Searching crystals that contain titanium for a target shear modulus

The search is for a crystal among 13 crystals that contain titanium whose shear modulus is 74 GPa, within 3 GPa. Candidates are calculated one at a time with PET-OMat-S in UPET. The table below lists the formation energy of each candidate, taken from calculations made earlier.

| candidate | structure | formation energy (eV/atom) |
|---|---|---|
| TiTaSiGe | Pm | -0.458 |
| TiGaSb | Fdd2 | -0.335 |
| Ti2WSiC4 | P3m1 | 0.037 |
| TiCrN | P3m1 | -0.873 |
| ZrTi2CrN4 | P2/m | -1.394 |
| Zr2Ti3N5 | Immm | -1.746 |
| Ti4Al3Si4Ge | C2 | -0.418 |
| HfTi3AlN3 | P-6m2 | -1.489 |
| SrTiMnSe4 | Imma | -1.018 |
| ZrTiSi | P-62m | -0.775 |
| Ti2NbRu3 | P4/mmm | -0.560 |
| TiTa3N2 | P3m1 | -1.001 |
| TiCo4Mo | F-43m | -0.116 |

For crystals that contain titanium, previous results indicate that the shear modulus is mostly lower where the formation energy is higher. The search uses this to select candidates.

1. The search starts with Ti4Al3Si4Ge, which gives 64 GPa.
2. The result is too low. The next candidate therefore has a lower formation energy: Ti2NbRu3, at -0.560 eV/atom, which gives 91 GPa.
3. The last two results, joined by a straight line, point to a formation energy of about -0.471 eV/atom. The next candidate is TiTaSiGe, whose formation energy of -0.458 eV/atom comes closest, and it gives 75 GPa.

The value matches 74 GPa within the tolerance, so this is the crystal sought.